### Matching a given minimum optical phonon frequency among crystals of space group I4_1md

The aim is to find which of 10 crystals of space group I4_1md has a minimum optical phonon frequency of 144 cm⁻¹, within 4 cm⁻¹. The minimum optical phonon frequency is calculated for one candidate at a time with PBE in GPAW 26.7.0.

The following table gives the known mean atomic mass of every candidate.

| candidate | mean atomic mass (u) |
|---|---|
| NbBi | 150.94 |
| LaAlSi | 64.66 |
| WP | 107.41 |
| MoP | 63.46 |
| TaAs | 127.94 |
| Ba2O3 | 64.53 |
| NbP | 61.94 |
| NbN | 53.46 |
| NbAs | 83.91 |
| TaP | 105.96 |

Previous results for crystals of space group I4_1md show mean atomic mass and minimum optical phonon frequency varying in opposite directions in most cases, those with a higher mean atomic mass having a lower minimum optical phonon frequency. This was used to direct the search. For the first candidate, Ba2O3, the minimum optical phonon frequency comes out as 43 cm⁻¹. The value falls short of the target. The next candidate therefore has a lower mean atomic mass: NbN, at 53.46 u, which gives 217 cm⁻¹. The straight line through the two latest results indicates a mean atomic mass of about 58.10 u. Among those left, NbP, at 61.94 u, is nearest. It yields 180 cm⁻¹. To lower the result, a candidate with a higher mean atomic mass is selected: MoP (63.46 u), giving 147 cm⁻¹. As the result lies within the tolerance, the search ended with this crystal.